Strain normal to the plane of YB3O6 (Ibam) as a function of biaxial strain in the (100) plane

The biaxial strain in the (100) plane is sought at which the strain normal to the plane of YB3O6 (Ibam) comes to -1.636 %, within 0.200 %. The strain normal to the plane is calculated with PET-OMat-S in UPET 0.3.1. Restriction: the setting is limited to -2.4, -1.2, +1.2 and +2.4 %.

The first run is at -2.4 % and gives 1.828 %. The value is too high. Given that a crystal that is stretched in a plane usually gets thinner across it, the appropriate next setting is +1.2 %. The run with +1.2 % gives -0.866 %.

A straight line through the last two runs reaches the target at about +2.2 %. The nearest available setting is +2.4 %, which gives -1.681 %. This is within the tolerance, and the search ends.

Summary of runs in the sequence carried out:

```
strain (%)  normal strain (%)
-2.4                    1.828
1.2                    -0.866
2.4                    -1.681
```